For GaN (wurtzite), we search for the biaxial strain in the (10-10) plane that gives a static permittivity of 10.43 within 0.05, calculating each setting with PBEsol in Quantum ESPRESSO. Keep in mind that calculations are available only at -2, -1, 0, +1 and +2 %, so the answer has to be one of these settings.

We start at +1 % and obtain 10.67. Since the result lies above the target and a single run shows no trend, we add a run at -1 %. It gives 10.22. The linear estimate through the last two runs is about -0.1 %. At 0 %, the nearest setting available, the result is 10.42. This is within the tolerance, so the search stops here.